Sought: the biaxial strain in the (001) plane at which GaInSb2 (P-4m2) has a maximum zone-centre phonon frequency without LO shift of 202.72 cm⁻¹, within 0.60 cm⁻¹. Calculations with LDA in VASP. Runs are possible only at -1, -0.5, 0, +0.5 and +1 %.

Starting at 0 %, the result is 206.14 cm⁻¹. Too high. One run does not show which way to go, so a second run at -1 %: 210.87 cm⁻¹. The last two runs, joined by a straight line, put the target near +0.72 %. At +0.5 %, the closest setting available: 202.86 cm⁻¹. The search is complete after three runs, as this result lies within tolerance.

All runs, in the order made:

```json
[
  {"strain (%)": 0, "max. phonon at Γ, no LO shift (cm⁻¹)": 206.14},
  {"strain (%)": -1, "max. phonon at Γ, no LO shift (cm⁻¹)": 210.87},
  {"strain (%)": 0.5, "max. phonon at Γ, no LO shift (cm⁻¹)": 202.86}
]
```